**Finding the biaxial strain in the (0001) plane that gives LaLuO3 (P3m1) a chosen in-plane stress**

The goal is the biaxial strain in the (0001) plane at which LaLuO3 (P3m1) has an in-plane stress of −5.78 GPa, to within 0.50 GPa. Each run uses WC in GPAW 26.7.0. Calculations can be done for -2, -1, +1 and +2 % and for no other setting.

A first calculation at +2 % gives 5.02 GPa. The result is too high, and more stretching needs more tensile stress. So −1 % is the next setting. It yields −2.82 GPa. Assuming a straight line through the last two runs, the target falls at about −2.1 %. The nearest setting, −2 %, gives −5.83 GPa. That is within the tolerance, so no further run is needed. Total: three runs.